The lattice parameter a of GaIn4Sb5 (R3m) as a function of pressure

To establish the pressure that gives GaIn4Sb5 (R3m) a lattice parameter a of 4.5274 Å, within 0.0090 Å, a series of PET-OMat-S calculations is run in UPET. Calculations are available only at 0, 1.5, 3 and 6 GPa.

At 0 GPa, the starting point, the calculation gives 4.6392 Å. Because pressure usually shortens the lattice parameters, a value that is too high points to 1.5 GPa as the next setting. This run gives 4.5782 Å. The last two results, joined by a straight line, point to about 2.7 GPa. The nearest available setting is used, at 3 GPa, and gives 4.5323 Å. This meets the target of 4.5274 Å. The search ends at 3 GPa, with 4.5323 Å, after three runs.